**Screening crystals of three elements for effective hole mass**

We seek, among 13 crystals of three elements, a crystal whose effective hole mass is 0.199 mₑ to within 0.010 mₑ. Each candidate is calculated in turn using revPBE+D3(BJ) in GPAW.

Earlier calculations give the following values of band gap for the candidates.

\begin{tabular}{lrr}
\hline
candidate & structure & band gap (eV) \\
\hline
In4SeS3 & P3m1 & 0.8 \\
RbLuS2 & R-3m & 2.3 \\
KLuS2 & R-3m & 2.3 \\
Al3InN4 & P3m1 & 1.4 \\
CsLuS2 & R-3m & 2.1 \\
In2SeS & P-6m2 & 0.5 \\
Al2GaAs3 & P3m1 & 1.3 \\
Ga4P3N & P-4m2 & 0.6 \\
Al4SeS3 & P3m1 & 1.2 \\
Al2GaSb3 & P3m1 & 0.7 \\
Al2SeS & P-6m2 & 1.2 \\
BeHgS2 & P-4m2 & 1.3 \\
Zn4SeS3 & P-43m & 2.0 \\
\hline
\end{tabular}

Earlier results for crystals of three elements show that those with a larger band gap mostly have a larger effective hole mass. This guides the choice of the next candidate. The first candidate is RbLuS2. Its effective hole mass comes out as 0.513 mₑ. The value exceeds the target, so the choice moves to a smaller band gap. Al2SeS (1.2 eV) gives 0.472 mₑ. The result exceeds the target. We therefore choose In2SeS, whose band gap is smaller (0.5 eV), and obtain 0.181 mₑ. Drawing a straight line through the last two points gives a target band gap of about 0.5 eV. The candidate closest to this is Ga4P3N, with 0.6 eV. It yields 0.198 mₑ. This crystal is the one sought, and the search ends.